## Locating the strain along [001] under uniaxial stress at which SrTiO3 (Amm2) reaches the wanted refractive index

This search fixes the strain along [001] under uniaxial stress for which SrTiO3 (Amm2) reaches a refractive index of 2.466, give or take 0.007. Calculations: PBE, VASP. We can run the calculations only at -3, -1.5, 0, +1.5 and +3 %.

Starting point 0 %. Result: 2.431. The result lies below the target. To find out which way to go, we run at −3 % and get 2.504. We fit a straight line to the last two runs, which hits the target near −1.4 %. The run at −1.5 %, closest to that, gives 2.464. This is within the tolerance, so the search stops here.